We want to find which of 10 crystals of space group P6_3mc that contain gold has a formation energy of -0.7472 eV/atom, within 0.0060 eV/atom. We calculate the formation energy for one candidate at a time with PET-OMat-S in UPET.

The table below lists the mean nearest-neighbour distance for each candidate, taken from earlier calculations.

```
candidate	mean nearest-neighbour distance (Å)
ScAlAu	2.720
LaAuSn	2.969
YAuGe	2.762
ScGaAu	2.705
ScAuGe	2.697
YAuSn	2.886
LuAuGe	2.742
ScAuC	2.310
CaAuSb	2.903
LaAuGe	2.819
```

To choose the next candidate, I rely on earlier results for crystals of space group P6_3mc that contain gold: those with a larger mean nearest-neighbour distance mostly have a lower formation energy.

The search opens with ScAuGe, which gives -0.7287 eV/atom.

To bring the result down, we look for a crystal with a larger mean nearest-neighbour distance. ScGaAu, at 2.705 Å, gives -0.7365 eV/atom.

This is above the target, so we pick a crystal with a larger mean nearest-neighbour distance next: LuAuGe, with a mean nearest-neighbour distance of 2.742 Å. It gives -0.7844 eV/atom.

This is below the target, so we pick a crystal with a smaller mean nearest-neighbour distance next: ScAlAu, with a mean nearest-neighbour distance of 2.720 Å. It gives -0.7489 eV/atom.

That is close enough to -0.7472 eV/atom, and the search ends with this crystal.